We determine, with mBJ in VASP 6.6.1, the pressure at which MgCdS2 (P3m1) attains a band gap of 3.58 eV to within 0.01 eV. Geometries come from an earlier relaxation with LDA. Calculations are available only at 0, 2, 4 and 8 GPa.

The run at 0 GPa returns 3.52 eV. The opening run at an extreme setting came out too low, which leaves settings on one side only. At 2 GPa, the value is 3.59 eV.

This satisfies the tolerance, and the search is complete after two runs. Interpolation between the runs places exactly 3.58 eV at about 1.71 GPa.